To find the share of In replaced by Ga that brings the bulk modulus of InSb (zinc blende) to 25 GPa within 1 GPa, runs with SevenNet-l3i5 in SevenNet are made at several settings. Runs could be performed at 0, 25, 50, 75 and 100 % and at no other settings.

Starting at 25 %, the value obtained is 35 GPa. The value exceeds the target, and with only one run the direction is unknown. A second run at 50 % gives 32 GPa. Further along, at 75 %, the value becomes 29 GPa, the previous step having been too short. The direction was right, the distance not. At 100 %, further along, the value is 25 GPa. The result falls within the tolerance, which concluded the search.